Using CP2K 2026.2 with optB88-vdW, we calculate the Young's modulus of 9 crystals of space group P-4m2 one at a time, until one reaches 297 GPa within 5 GPa. The following table gives the volume per atom for each candidate, as obtained in earlier calculations.

```
candidate,volume per atom (Å³)
YGaN2,15.04
GaAlSb2,30.31
SiSnC2,13.26
LiInSe2,26.65
GaAlP2,20.92
GaBP2,16.06
Pt2NCl,15.86
GaAlAs2,23.83
Pt2BrN,17.23
```

Among crystals of space group P-4m2, a larger volume per atom has mostly gone together with a lower Young's modulus in earlier results. This helps us decide which candidate to try next.

1. The first candidate is Pt2NCl, and its Young's modulus comes out as 94 GPa.
2. Since the value is too low, the next candidate should have a smaller volume per atom. We take SiSnC2, with 13.26 Å³, which gives 300 GPa.

The value for SiSnC2, 300 GPa, lies within the tolerance, and we stop after two runs.